**In search of the right strain along [0001] under uniaxial stress: the volume per atom of YbPt5 (P6/mmm)**

At which strain along [0001] under uniaxial stress does the volume per atom of YbPt5 (P6/mmm) reach 17.981 Å³, within 0.009 Å³? Calculations with r2SCAN in VASP are used to answer this question. Within this study, a crystal can be computed at 0, +0.8, +1.6 and +2.4 % only.

An initial run is made at 0 %, and it gives 17.923 Å³. It is well established that stretching a crystal usually gives it more volume. As the current result was too low, the setting +1.6 % was the sensible next choice, and it returned 18.040 Å³. The two latest results, joined by a straight line, suggest about +0.79 %. At +0.8 %, the closest available value, the calculation gives 17.978 Å³. This meets the target within the tolerance, and three runs were needed in all.